We search 16 crystals that contain cadmium for a band gap of 5.08 eV within 0.10 eV, calculating each candidate separately with HSE06@PBE in GPAW. The crystal structures come from an earlier relaxation with PBEsol.

Below, we list the mean atomic mass that is already known for each candidate.

<table>
<tr><th>candidate</th><th>mean atomic mass (u)</th></tr>
<tr><td>Zn3CdHg2Te6 (Cm)</td><td>123</td></tr>
<tr><td>ZnCd3Te2S2 (Cmm2)</td><td>90</td></tr>
<tr><td>Zn2CdTe3 (P3m1)</td><td>104</td></tr>
<tr><td>Cd2HgF6 (Immm)</td><td>60</td></tr>
<tr><td>Mg5CdO6 (C2/m)</td><td>27</td></tr>
<tr><td>Zn3CdTe4 (P6_3mc)</td><td>102</td></tr>
<tr><td>MgCdS2 (R-3m)</td><td>50</td></tr>
<tr><td>Cd5PbTeSe2S3 (Cm)</td><td>96</td></tr>
<tr><td>ZrCdS3 (R-3c)</td><td>60</td></tr>
<tr><td>Zn5CdO6 (P3m1)</td><td>45</td></tr>
<tr><td>ZnCdTeSe (R3m)</td><td>96</td></tr>
<tr><td>Cd2SiGeN4 (P2_1)</td><td>48</td></tr>
<tr><td>LiCdPO4 (Pnma)</td><td>31</td></tr>
<tr><td>Mg2Cd2SiGeO8 (Imm2)</td><td>36</td></tr>
<tr><td>Mg5Cd3S8 (P-4)</td><td>45</td></tr>
<tr><td>Mg4ZnCdAs4 (Pm)</td><td>57</td></tr>
</table>

The search draws on a trend from earlier results: crystals that contain cadmium with a higher mean atomic mass mostly have a smaller band gap.

1. We start with Cd5PbTeSe2S3, whose band gap comes out as 1.34 eV.
2. To raise the value, the next candidate is LiCdPO4, with a lower mean atomic mass of 31 u. It gives 5.13 eV.

The result falls within the tolerance of the target, so this crystal is the one sought, found after two runs.